## Finding the biaxial strain in the (0001) plane that gives CoRu4 (R-3m) a target volume per atom

The volume per atom of CoRu4 (R-3m) should come to 13.61 Å³, within 0.05 Å³. I search over the biaxial strain in the (0001) plane, with PBE in Quantum ESPRESSO 7.5. Only -2.4, -1.2, 0, +1.2 and +2.4 % can be computed, so I stay with those.

Starting point -1.2 %. Result: 13.11 Å³. The value so far is too low. Since stretching a crystal usually gives it more volume, I moved to +1.2 %, which gave 13.60 Å³. That meets the target of 13.61 Å³, and I end the search.